**On the choice of biaxial strain in the (10-10) plane that gives HfSiGe4N8 (R3m) a desired strain normal to the plane**

We ask what biaxial strain in the (10-10) plane brings the strain normal to the plane of HfSiGe4N8 (R3m) to 1.218 %, allowing a deviation of 0.200 %. The answer is sought through calculations with SevenNet-0 in SevenNet 0.13.0. Only the settings -1.6, -0.8, +0.8 and +1.6 % are open to calculation, which means that the value in question has to be located within this fixed set.

At -0.8 %, the starting point, the result is 0.811 %. It is known that a crystal that is stretched in a plane usually gets thinner across it. With the current value too low, this fixes the side on which the search must continue, and the run with -1.6 % returned 1.641 %. No available setting gives a result within the tolerance. The target 1.218 % falls between the results for the neighbouring settings -1.6 % and -0.8 %, yet both remain too far from it. Of these, -0.8 % comes closest, at 0.811 %. Interpolating linearly between them, the target would be reached near -1.19 %.